Selecting from films with (111) faces by surface energy

Among 12 films with (111) faces, we look for one with a surface energy of 0.930 J/m², within 0.050 J/m². The surface energy is calculated with SevenNet-0 using SevenNet, for one candidate after another.

Earlier calculations already give the mean nearest-neighbour distance of each candidate, as listed in the table below.

| candidate | crystal structure | film | mean nearest-neighbour distance (Å) |
|---|---|---|---|
| In8Ag3Au(111) | Pm-3m | 11.4 Å | 2.89 |
| Ge(111) | Pm-3m | 9.2 Å | 2.60 |
| SrBi3(111) | Cu3Au type | 14.4 Å | 3.40 |
| Al(111) | fcc | 7.0 Å | 2.82 |
| LaPd3(111) | Cu3Au type | 12.2 Å | 2.90 |
| Pt3O4(111) | Pm-3n | 4.8 Å | 1.94 |
| Ir(111) | fcc | 6.6 Å | 2.73 |
| NiPt3(111) | Cu3Au type | 9.0 Å | 2.65 |
| CrAu3(111) | Cu3Au type | 7.0 Å | 2.88 |
| NiSi2(111) | fluorite | 12.6 Å | 2.33 |
| Fe3Pt(111) | Cu3Au type | 6.5 Å | 2.49 |
| LaIn3(111) | Cu3Au type | 5.5 Å | 3.23 |

Since earlier results for films with (111) faces show that a larger mean nearest-neighbour distance mostly goes with a lower surface energy, we can use the mean nearest-neighbour distance to guide the choice.

First we calculate Ir(111) and obtain 2.475 J/m².

This is too high, so a crystal with a larger mean nearest-neighbour distance comes next: SrBi3(111), with 3.40 Å. It gives 0.205 J/m².

A straight line through the last two results puts the target at a mean nearest-neighbour distance of about 3.19 Å. Of the remaining candidates, LaIn3(111) comes nearest, with 3.23 Å, and gives 0.527 J/m².

A linear estimate from the two most recent results suggests a mean nearest-neighbour distance of roughly 3.02 Å. The closest candidate left is LaPd3(111), at 2.90 Å, which yields 0.920 J/m².

That is close enough to 0.930 J/m², and the search ends with this crystal.